Looking for the biaxial strain in the (001) plane that puts the density of V6GaSi (Pm-3) at 6.15 g/cm³ to within 0.01 g/cm³, using PBE calculations in GPAW 26.7.0. The available settings are limited to -1.5, 0, +1.5 and +3 %, and the answer must be sought among these.

The first run, at 0 %, gives 6.23 g/cm³.

With the value too high and knowing that stretching a crystal usually lowers its density, we step over to +1.5 %. That run gives 6.15 g/cm³. Close enough to 6.15 g/cm³, so we're done.